Here's the question. We have 10 crystals of space group Cm. Which one has a band gap of 1.35 eV, within 0.06 eV? We calculate the band gap with r2SCAN in VASP 6.6.1, one candidate at a time. The table below shows the formation energy for each candidate. We have these from earlier calculations.

```
candidate       formation energy (eV/atom)
TaNb5Bi6                              0.30
Ge5Sn3                                0.12
CoNi2PdSi8                           −0.33
Mg3SeS2                              −1.59
AlGa3In2Sb2As4                       −0.35
ZrTi2NbSi8                           −0.53
Nb2SnPb3O9                           −2.06
TaNb5As3P3                           −0.93
Al2InSbP2                            −0.45
Zn3SnO4                              −1.48
```

Here is a useful trend. Among crystals of space group Cm, when the formation energy is higher, the band gap is mostly smaller. Earlier results show this. We follow it.

1. First candidate: TaNb5As3P3. Result: 0.00 eV.
2. Too low. So next we want a lower formation energy. That's Mg3SeS2, at −1.59 eV/atom. It gives 3.68 eV.
3. Too high. So next we want a higher formation energy. That's Zn3SnO4, at −1.48 eV/atom. It gives 1.31 eV.

So this is the crystal we were looking for.